From a set of 15 crystals of three elements, a crystal with a maximum zone-centre phonon frequency without LO shift of 97.11 cm⁻¹ (tolerance 20.00 cm⁻¹) is sought. The calculations are carried out with PBE in CP2K, for one candidate at a time.

The following table lists the bulk modulus of the candidates, taken from previous calculations.

| candidate | bulk modulus (GPa) |
|---|---|
| Li2AlPb (P4/mmm) | 34 |
| TiGeO3 (cubic perovskite) | 180 |
| Y2Te2Se (P-6m2) | 45 |
| Tl3I2Br (P-6m2) | 14 |
| LiPbP (P4_2/mmc) | 36 |
| Sn2SeS (R-3m) | 50 |
| HfSnO4 (Cmmm) | 179 |
| Ca3Se2S (P-6m2) | 50 |
| ScTaC2 (R-3m) | 238 |
| Li2InPb (P4/mmm) | 30 |
| TiVGe4 (F222) | 113 |
| Hf2SN2 (P6_3/mmc) | 171 |
| Ge2SeS (P4/mmm) | 61 |
| Al3CuPt (P3m1) | 124 |
| Al2InBi3 (I-4m2) | 36 |

Previous results for crystals of three elements suggest that the maximum zone-centre phonon frequency without LO shift is mostly higher when the bulk modulus is higher, and the candidates are chosen accordingly. Calculated first, Sn2SeS gives a maximum zone-centre phonon frequency without LO shift of 175.58 cm⁻¹. That is too high, so the next candidate has a lower bulk modulus: Li2InPb, at 30 GPa. It gives 287.49 cm⁻¹. The calculation for Li2InPb does not follow the rule of thumb, as the result moves away from the target. Other factors besides the bulk modulus therefore play a part, and further candidates are examined. With the value too high, Tl3I2Br is chosen next for its lower bulk modulus of 14 GPa. The calculation returns 89.97 cm⁻¹. This crystal therefore meets the target of 97.11 cm⁻¹ within the tolerance and is the one sought.